This entry tracks a search for the thickness of a film with (001) faces that brings the maximum atomic spin moment of FeSi (P2_13) to 1.571 μB, within 0.006 μB, using PBEsol calculations in VASP. Bear in mind that we can only look at 4.4, 6.6, 8.8 and 11.1 Å, since those are the settings for which runs can be done here.

A first calculation at 8.8 Å yields 1.552 μB. Too low so far, and one point is not enough to choose a direction. The second run, at 6.6 Å, gives 1.568 μB. The search is finished: the result lies within the tolerance, reached in two runs.